We seek, among 12 crystals of space group P4mm, a crystal whose density is 6.783 g/cm³ to within 0.300 g/cm³. Each candidate is calculated in turn using PBE in VASP. The table lists the known mean atomic mass of every candidate.

| candidate | mean atomic mass (u) |
|---|---|
| CoNi2PtSi8 | 49.67 |
| SrTiO3 | 36.70 |
| Li2Be2SiS | 15.34 |
| LaCeTa2Se2 | 133.15 |
| MnFeNiPt | 91.14 |
| Co3Ni3Ru2 | 69.38 |
| Zn2PbSbP | 98.14 |
| Al3NiPtIr | 87.82 |
| SrTi2Si2 | 47.90 |
| Al3FeNi3Ag | 52.59 |
| Zr2Ge2TeO | 78.55 |
| FeNi3Pt4 | 126.53 |

The choice is guided by a trend seen in earlier results for crystals of space group P4mm: a higher mean atomic mass mostly comes with a higher density.

Start with SrTiO3. The result is 4.946 g/cm³.

The result falls short of the target. We therefore choose Al3FeNi3Ag, whose mean atomic mass is higher (52.59 u), and obtain 6.955 g/cm³.

This is the required crystal. The search took two runs.